We want the biaxial strain in the (100) plane at which the band gap of LaTaSiGeO8 (I-4m2) comes to 2.962 eV, give or take 0.010 eV, and we are finding it with PBE in CP2K. For now, the set of settings we can run is limited to -1.5, -0.75, 0, +0.75 and +1.5 %.

We started at +1.5 % and got 2.931 eV. A value that is too low from the very end of the range narrows things down to one side. Our next run therefore used 0 %, and it returned 3.044 eV. Following a straight line through the last two runs, the target should be near +1.09 %. At +0.75 %, the nearest setting available, we get 2.987 eV. We have run out of settings to try. +0.75 % and +1.5 % sit next to each other and their results straddle 2.962 eV, but neither is close enough. The better of the two is +0.75 %, giving 2.987 eV. A linear estimate places the target near +1.08 %.

For reference, the full set of runs follows in the order they were carried out.

| strain (%) | band gap (eV) |
|---|---|
| 1.5 | 2.931 |
| 0 | 3.044 |
| 0.75 | 2.987 |